The aim is to establish, by r2SCAN+D3(BJ) calculations in VASP, the pressure at which the density of ZnCuSn2O4 (P4mm) equals 6.454 g/cm³ to within 0.010 g/cm³. Runs are limited to 0, 0.5, 1, 1.5 and 2 GPa, and no intermediate settings are available.

The initial run was made at 1.5 GPa and gave 6.512 g/cm³. The result stands too high, and pressure raises the density. On that basis 1 GPa is chosen next and gives 6.457 g/cm³. This meets the target of 6.454 g/cm³ within tolerance. The search is complete after two runs.